**Crystals that contain selenium: selection by density**

For 9 crystals that contain selenium, the question is which one reaches a density of 6.5 g/cm³ within 0.1 g/cm³. One candidate after another is calculated with LDA, using VASP. Listed below is the mean atomic mass of each candidate, known before the search.

| candidate | mean atomic mass (u) |
|---|---|
| GaSe (rock salt) | 74.35 |
| Zn3Hg2Te4Se (Imm2) | 118.67 |
| HgSe (zinc blende) | 139.78 |
| Mg2SeS (R-3m) | 39.91 |
| SnSe2 (P6_3/mmc) | 92.22 |
| Y4SeS3 (Pm-3m) | 66.35 |
| GeSnSe2 (Cm) | 87.32 |
| NiPdSeO (R3m) | 65.02 |
| InCoTeSe (P3m1) | 95.08 |

For crystals that contain selenium, earlier results indicate that the density is mostly higher where the mean atomic mass is higher. This trend guides the choice.

Calculation begins with GaSe, which gives 6.3 g/cm³.

Since the result falls short of the target, the next candidate is GeSnSe2, with a higher mean atomic mass of 87.32 u. Its result is 6.2 g/cm³.

For GeSnSe2, the result departs from the target instead of approaching it, so the mean atomic mass alone does not decide the outcome. The search goes on. A higher mean atomic mass is needed after this low result, and SnSe2, at 92.22 u, is calculated next, giving 6.5 g/cm³.

That crystal meets the target of 6.5 g/cm³, and the search stops here.